**Worked exercise: screening crystals of space group C2 that contain selenium for a given band gap**

The target was a band gap of 1.41 eV, with a tolerance of 0.05 eV, and the candidates were 13 crystals of space group C2 that contain selenium. Each run used PBEsol in Quantum ESPRESSO and covered a single candidate.

From earlier calculations, the mean nearest-neighbour distance was available for all candidates, as shown here.

```
candidate      mean nearest-neighbour distance (Å)
In2CuAgTe2Se2                                2.528
Cd4Hg2Te4SeS                                 2.696
NaIn2CuTe2Se2                                2.555
MgCu2GeSe2S2                                 2.312
CdHgSnSe2S2                                  2.493
SiSe2                                        2.291
Cd2SeS                                       2.556
Sc2Cu2SeS3                                   2.336
CaCu2GeSe2S2                                 2.336
Zn4Hg2Te4SeS                                 2.540
Zn6Te5Se                                     2.552
In2CuAuTe2Se2                                2.524
MgHgSnSe2S2                                  2.479
```

Among crystals of space group C2 that contain selenium, earlier results showed that the band gap was mostly smaller where the mean nearest-neighbour distance was larger. The search followed this trend. The first candidate was Zn4Hg2Te4SeS, whose band gap came out as 0.19 eV. The last value fell short of the target, so SiSe2, with its smaller mean nearest-neighbour distance of 2.291 Å, was calculated next, giving 1.38 eV. The value was close enough to 1.41 eV, and the search stopped with this crystal.